## Determination of the pressure at which ZnTe (zinc blende) attains a prescribed minimum direct gap

At which pressure does the minimum direct gap of ZnTe (zinc blende) come to 1.286 eV, within 0.020 eV? Calculations with PBEsol, carried out in VASP, are used to answer this. Only the settings 0, 1, 2, 3 and 4 GPa are available for the runs.

Starting at 0 GPa, the calculation gives 1.235 eV. The first run, at the extreme setting, gave a value that was too low, which leaves only one direction open. The run at 1 GPa comes next and yields 1.326 eV. No available setting meets the target of 1.286 eV. The neighbouring settings 0 GPa and 1 GPa bracket it, yet both results fall outside the tolerance. The nearest is 1 GPa, at 1.326 eV, and linear interpolation between the two places the target at about 0.6 GPa.